### Finding the biaxial strain in the (100) plane that gives Ga3InSe4 (Cm) a chosen band gap

At what biaxial strain in the (100) plane does the band gap of Ga3InSe4 (Cm) reach 0.787 eV, to within 0.030 eV? We answer this with calculations using optB88-vdW in CP2K 2026.2. Before these calculations, the structures were relaxed with a different method, r2SCAN+D3(BJ). We can carry out runs at -1.6, -0.8, 0 and +0.8 % and at no other settings.

The first run, at 0 %, gives 0.625 eV.

Too low, then. One point says nothing about direction, so we add a run at -1.6 % and obtain 0.993 eV.

Drawing a straight line through the last two results, we expect the target at roughly -0.70 %. We run at -0.8 %, the closest available setting, and obtain 0.806 eV.

The run at -0.8 %, with 0.806 eV, meets the target, and we stop after three runs.